## A search over the strain along a shortest lattice vector under uniaxial stress for a chosen minimum direct gap of GaS (single layer)

At which strain along a shortest lattice vector under uniaxial stress does the minimum direct gap of GaS (single layer) reach 2.819 eV, within 0.020 eV? We answer this with a series of PBEsol calculations in VASP. Only the settings -1.6, -0.8, 0, +0.8 and +1.6 % were available for the calculations, and any answer must be drawn from them.

The search opens with a run at 0 %, which gives 2.680 eV.
This is too low, and a single run does not show which way to go, so a second run is made at +1.6 %. It gives 2.520 eV.
A linear estimate from the last two runs points to about -1.39 %, so we run at -1.6 %, the closest available setting, and obtain 2.831 eV.
That is close enough to the target of 2.819 eV, and the search is complete after three runs.

The following table summarizes each of the runs described above, listed in the order they were made.

```
strain (%)  minimum direct gap (eV)
0                             2.680
1.6                           2.520
-1.6                          2.831
```